Looking for a target band gap among crystals that contain aluminium

Which of these 16 crystals that contain aluminium has a band gap of 0.924 eV, within 0.200 eV? We'll check them one by one, using r2SCAN+D3(BJ) in the unnamed plane-wave code.

Earlier calculations gave the mean nearest-neighbour distance for every candidate. The table lists them.

```
candidate       structure  mean nearest-neighbour distance (Å)
AlGa2In3Sb6            C2                                 2.70
Al2Ga2SiO8           C2/m                                 1.77
InAlN2              P-4m2                                 1.97
AlGaB10As2N10          P1                                 1.53
MgAl2O4            spinel                                 1.92
Al2InAsN2            P3m1                                 2.06
Al4Ga2Tl6Se9S3         Cm                                 2.53
Zn2AlAgSe4          I-42m                                 2.43
AlB3N4               Imm2                                 1.49
V2Al               I4/mmm                                 2.55
AlGa2Sb3             P3m1                                 2.64
Na2Al3AgO6           C2/c                                 2.02
MgAl2H8             P-3m1                                 1.63
AlP              wurtzite                                 2.36
Ca2AlAgS4           I-42m                                 2.41
Al2GaAsP2            Imm2                                 2.38
```

Here is a useful trend. Among crystals that contain aluminium, when the mean nearest-neighbour distance is larger, the band gap is mostly smaller. Earlier results show this. We follow it.

1. For AlP, the band gap is 2.290 eV. That's our starting point.
2. Above target. Next is AlGa2Sb3, whose mean nearest-neighbour distance is larger, at 2.64 Å. We get 0.769 eV.

This crystal fits. The search ends here.